A search of crystals that contain caesium by refractive index

I used LDA in VASP to find which of 11 crystals that contain caesium reaches a refractive index of 1.89. The tolerance was 0.02, and each run covered one candidate. Here is the band gap of each candidate, taken from earlier calculations.

| candidate | band gap (eV) |
|---|---|
| Cs2LiYF6 (Fm-3m) | 7.75 |
| CsCl (CsCl type) | 4.97 |
| CsCdF3 (cubic perovskite) | 3.17 |
| Cs2KYF6 (Fm-3m) | 6.82 |
| CsICl2 (R-3m) | 2.01 |
| Cs5KCl6 (C2/m) | 5.07 |
| Cs2CdSe2O6 (R-3m) | 3.89 |
| CsYTe2 (R-3m) | 0.96 |
| Cs2ICl (R-3m) | 3.84 |
| CsK2Cl3 (C2/m) | 4.84 |
| Cs2RbYF6 (Fm-3m) | 6.33 |

For crystals that contain caesium, earlier results link the two properties in opposite directions. Those with a larger band gap mostly have a lower refractive index. I picked candidates on that basis.

1. The search began with Cs2RbYF6. That gives 1.52.
2. The result is below the target. I moved to a crystal with a smaller band gap, Cs2CdSe2O6 with 3.89 eV. It comes out at 1.88.

That matches the target of 1.89. The search ends with this crystal, after two runs.